Problem: find the share of Cu replaced by Ag for which the transverse speed of sound of CuI (zinc blende) equals 1.48 km/s within a tolerance of 0.03 km/s. Calculations use PBEsol in VASP. Consider only 0, 25, 50, 75 and 100 %, since runs at any other setting are not possible here.

At 75 %, the calculation yields 1.17 km/s. This is too low. One run does not show which direction raises the value, so a second run is made at 100 %. It gives 1.05 km/s.

The line through the two most recent results meets the target at roughly 10 %. Rounded to an available setting, this is 0 %, giving 1.66 km/s. A linear estimate based on the last two runs gives about 30 %. At 25 %, the nearest available setting, the result is 1.46 km/s. Since this agrees with the target 1.48 km/s within the tolerance, the search stops here.